This example searches among 10 crystals of space group Fm-3m. The goal is a Debye temperature of 212.76 K, within 10.00 K. Each run calculates one candidate with PBE in VASP.

The mean atomic mass of each candidate is already known. It is listed below.

| candidate | mean atomic mass (u) |
|---|---|
| Cs2RbGaF6 | 53.5 |
| Fe3Co | 56.6 |
| HfTiPb2O6 | 73.7 |
| Rb2WCl6 | 63.1 |
| Ba2TiTaO6 | 59.9 |
| BaSrZr2O6 | 50.3 |
| Ti6AgAu | 74.0 |
| K2LiAlF6 | 22.6 |
| K2TaSbO6 | 47.7 |
| Ba2HfTiO6 | 59.7 |

Earlier results for crystals of space group Fm-3m show that those with a higher mean atomic mass mostly have a lower Debye temperature. We use this to choose the next candidate.

The first candidate is BaSrZr2O6. Its Debye temperature comes out as 542.24 K. We are too high. A crystal with a higher mean atomic mass should help. Ti6AgAu has 74.0 u and gives 211.34 K. This matches the target of 212.76 K, so this crystal is the answer.